The workflow varies the strain along [001] under uniaxial stress for AlN (rock salt). It stops when the calculated minimum direct gap is within 0.01 eV of 7.43 eV. All runs use MN12-L in VASP 6.6.1. The crystal structures were relaxed beforehand with HSE06. Calculations are restricted to the settings -1.5, -0.75, 0, +0.75 and +1.5 %.

The search starts at −1.5 %. The result is 7.70 eV. An extreme setting was used first. Its result is too high. This leaves the settings on one side only. The workflow selects 0 % from them and obtains 7.66 eV. The direction was right, but the step was too small. A run at +1.5 %, further along, follows. The result is 7.43 eV. The result is close enough to the target. The search finishes after three runs.